At which share of F replaced by Br does the transverse speed of sound of NaF (rock salt) come to 2.12 km/s, within 0.07 km/s? This is determined with PBE in VASP. Calculations are available only at 0, 25, 50, 75 and 100 %.

At 0 %, the first run yields 3.35 km/s. With the first run at an end of the range and its value too high, the remaining candidates all lie on one side. 50 % comes next and yields 2.31 km/s. Continuing in the same direction to 100 % gives 1.90 km/s, as the last step was not large enough. A linear estimate from the last two runs puts the target at about 73 %. The nearest setting available is 75 %, which gives 2.08 km/s. This meets the target within tolerance, which ends the search.